This entry records the search for a crystal, among 10 crystals that contain scandium, with an effective electron mass of 1.2 mₑ, within 0.1 mₑ. The effective electron mass is calculated with LDA in VASP, one candidate at a time. The following table lists the band gap of the candidates, taken from previous calculations.

| candidate | structure | band gap (eV) |
|---|---|---|
| Sc3AlGaIn3N8 | Cm | 1.269 |
| ScAl4GaN6 | P3m1 | 2.637 |
| Sc5GaN6 | P-62m | 0.630 |
| YScAl2O6 | I-42m | 2.949 |
| Sc2SiGeO7 | Cm | 4.522 |
| ScSb3Te5Se | Pm | 0.318 |
| ScInO3 | P3m1 | 2.323 |
| ScIn3O6 | R3 | 2.271 |
| ScAlInN3 | C2/m | 2.104 |
| ScAlN2 | Cm | 1.175 |

The search is guided by earlier results for crystals that contain scandium: in these, a larger band gap is mostly accompanied by a larger effective electron mass.

The initial calculation, for ScAlInN3, returns 0.8 mₑ.

This lies below the target. With its larger band gap of 2.949 eV, YScAl2O6 is calculated next and gives 1.0 mₑ.

With the value too low, Sc2SiGeO7 is chosen next for its larger band gap of 4.522 eV. The calculation returns 2.1 mₑ.

After three runs, the search is closed without a result. The rule used to select candidates, taken together with the values already computed, places the required band gap between 2.949 eV and 4.522 eV. No untried candidate lies in this range. Of the crystals examined, YScAl2O6 came nearest, with 1.0 mₑ.